The aim is to find, among 8 crystals that contain potassium, one whose band gap is 1.652 eV to within 0.100 eV. Each candidate is calculated in turn with WC, using SIESTA 5.4.2. The geometries come from an earlier relaxation with r2SCAN.

The table below lists the mean atomic mass of each candidate, which is already known.

| candidate | structure | mean atomic mass (u) |
|---|---|---|
| KSnI3 | cubic perovskite | 107.70 |
| KCaI3 | cubic perovskite | 91.98 |
| KHgI3 | cubic perovskite | 124.08 |
| K2SrC2O6 | R-3m | 25.98 |
| K4HgP2 | R-3m | 59.85 |
| KYSn2O6 | P4/mmm | 46.14 |
| KHf2AsO6 | Amm2 | 56.70 |
| KAuCl4 | P2_1/c | 62.98 |

Past results for crystals that contain potassium point the way: a higher mean atomic mass has mostly come with a smaller band gap, and the choice follows from that. The search begins with K2SrC2O6. Its band gap is 4.012 eV. The value lies above the target, and KCaI3, whose mean atomic mass of 91.98 u is higher, is tried next. The result is 3.357 eV. Being too high, this points towards a higher mean atomic mass. The candidate KHgI3, with a mean atomic mass of 124.08 u, gives 0.000 eV. A straight line through the last two results puts the target at a mean atomic mass of about 108.28 u. Of the candidates left, KSnI3 comes nearest (107.70 u), and it gives 0.227 eV. The search stops here without a match. Going by the results so far and the rule that guided the search, the crystal we are after should have a mean atomic mass between 91.98 u and 107.70 u, but none of the candidates not yet tried falls in that range. The closest result came from KSnI3, at 0.227 eV. This took four runs in total.